The task is to find the strain along [111] under uniaxial stress at which K2SeBr6 (Fm-3m) has a transverse strain of 0.202 %, to within 0.050 %, using calculations with r2SCAN in VASP. The calculations in this exercise can only be run at the following settings: -2, -1, +1 and +2 %.

We begin with a run at +1 %, which gives -0.247 %. Since the value is too low and a crystal that is stretched in one direction usually shrinks across it, there is no need to test settings on the other side. The next run, at -2 %, produces 0.507 %.

The linear estimate based on the last two runs is about -0.8 %. Since -1 % is the nearest setting we have, we run there and find 0.230 %. The result is within the accepted tolerance, so we can stop.